At which pressure does the lattice parameter c of HfNbN2 (P-6m2) come to 5.468 Å, within 0.006 Å? This is answered with PET-MAD-S 1.6 in UPET. The available runs are limited to 0, 5, 10 and 15 GPa.

At 10 GPa, the first run gives 5.481 Å.

The result so far is too high. Since pressure usually shortens the lattice parameters, the next setting is 15 GPa. It gives 5.451 Å.

The settings 10 GPa and 15 GPa are neighbours. The target of 5.468 Å lies between their results. Neither result is within the tolerance. The closest is 10 GPa, with 5.481 Å. A straight line between the two results reaches the target at about 12.2 GPa.